### Screening films that contain scandium by density of states near the Fermi level

Goal: a density of states near the Fermi level of 1.26 states/eV per atom, within 0.04 states/eV per atom, among 16 films that contain scandium. Method: PBE in GPAW, applied to one candidate after another. Previous calculations already give one property for each candidate. That property is the mean nearest-neighbour distance. The table shows it.

| candidate | crystal structure | film | mean nearest-neighbour distance (Å) |
|---|---|---|---|
| ScAl2P3(11-20) | P-6m2 | 5.4 Å | 2.44 |
| ScAuGe(11-20) | P6_3mc | 4.4 Å | 2.71 |
| Sc3Cu2Ag4(001) | – | 14 Å, Cu at the surface | 2.82 |
| ScSb(001) | – | 12 Å, Sc at the surface | 2.90 |
| ScHfRu2(110) | P4/mmm | 9.1 Å | 2.72 |
| SrSc2HfGe2(100) | I4mm | 6.3 Å | 2.88 |
| ScHf3(0001) | P6_3/mmc | 10.1 Å | 3.00 |
| BaScSiGe(010) | Amm2 | 4.3 Å | 2.75 |
| Sc2Zr3Hf3(0001) | – | 10 Å, Zr at the surface | 3.01 |
| ScVGe4(110) | F222 | 4.4 Å | 2.61 |
| ScAg2(001) | – | 14 Å, Ag at the surface | 2.93 |
| ScAlRu2(110) | – | 9 Å, Al at the surface | 2.64 |
| ScCu3(100) | I4/mmm | 3.9 Å | 2.56 |
| ScTaC2(11-20) | R-3m | 4.8 Å | 2.17 |
| ScZrHf2Si4(100) | – | 11 Å, Sc at the surface | 2.61 |
| Sc2BC2(110) | I4/mmm | 9.4 Å | 1.77 |

Earlier results for films that contain scandium show a trend. Those with a larger mean nearest-neighbour distance mostly have a higher density of states near the Fermi level. We use this to guide the choice.

The search begins with SrSc2HfGe2(100), which gives 1.19 states/eV per atom.

We are below the target. We pick a crystal with a larger mean nearest-neighbour distance. That is ScAg2(001), with 2.93 Å, and it gives 0.72 states/eV per atom.

The rule of thumb does not hold for ScAg2(001). Its result moved away from the target. Clearly, the mean nearest-neighbour distance is not the only factor. We are below the target. We pick a crystal with a larger mean nearest-neighbour distance. That is Sc2Zr3Hf3(0001), with 3.01 Å, and it gives 1.27 states/eV per atom.

The target was 1.26 states/eV per atom. This crystal meets it, so the search stops here.